Sought: the pressure that gives Nb2Pb4O9 (P-3m1) a density of 8.188 g/cm³, within 0.030 g/cm³. All runs were made with PBE in VASP. No settings other than 0, 2, 4 and 8 GPa were considered in the calculations.

First, a run at 0 GPa is performed, giving 7.815 g/cm³. The next run used 2 GPa, which gave 8.015 g/cm³. This setting was chosen on the side indicated by physics, since pressure raises the density and the preceding value was too low. A straight line through the last two runs reaches the target at about 3.7 GPa. The nearest available setting is 4 GPa, which gives 8.195 g/cm³. The deviation from the target is within the tolerance. The search was therefore closed.